We sought the biaxial strain in the (0001) plane at which the band gap of Al2O3 (R-3c) reaches 5.86 eV, within 0.07 eV, using PBE calculations in VASP. Runs can be carried out only at -3, -1.5, 0, +1.5 and +3 %, with no intermediate settings.

The search starts at -3 % with a result of 6.36 eV.
With the first run placed at one end of the range of settings and its result too high, all remaining candidates lie on a single side. Among them, -1.5 % comes next, and it gives 6.13 eV.
According to a linear estimate from the last two runs, the target is reached at about +0.3 %. At 0 %, the closest available setting, we find 5.85 eV.
Since this is within the tolerance, the search is complete after three runs.